This search asks which pressure gives HfSn3O8 (P-4m2) a lattice parameter a of 3.5595 Å, within 0.0040 Å. The calculations are done with PET-OMat-S in UPET. Runs can be done at 0, 4, 8 and 16 GPa, but not at any setting in between or beyond.

The first run, at 0 GPa, gives 3.5980 Å. The value we have is too high, and we know that pressure usually shortens the lattice parameters. That points us to 4 GPa. This run gives 3.5780 Å. A linear estimate from the last two runs points to about 7.7 GPa. We use 8 GPa, the nearest setting we can run, and obtain 3.5596 Å. This result is close enough, so no further runs are needed.